This entry records a search for the thickness of a film with (110) faces that brings the electron affinity of Si2N2O (Cmc2_1) to 3.03 eV, with a tolerance of 0.02 eV. Each run uses PBE+D3(BJ) in CP2K 2026.2. These calculations start from structures that had already been relaxed with r2SCAN. Results can only be obtained for 4.7, 9.4, 14.2 and 18.9 Å.

The first run, at 4.7 Å, gives 3.41 eV.

With the first result too high at an end of the range, only one side of the settings was left to try. Setting 9.4 Å came next and yielded 3.04 eV.

This lies within the tolerance, so the search ends here.